For Ta3CN2 (Imm2), the task is to find the shear strain between [001] and [100] at which the mean nearest-neighbour distance comes to 2.085 Å, give or take 0.001 Å. The runs were done with PET-MAD-S 1.6 in UPET. Keep in mind that we can only run the calculations at 0, +1.12, +2.25 and +3.38 %, so the answer has to be one of those settings.

Starting at 0 %, the value is 2.091 Å. Starting at an extreme setting has a useful consequence here: the value was too high, so every remaining candidate lies on the same side. The next run used +1.12 % and returned 2.088 Å. Drawing a straight line through the last two results puts the target at roughly +2.2 %. The closest setting I could use is +2.25 %, and it gives 2.085 Å. This is close enough to the target of 2.085 Å, and the search ends after three runs.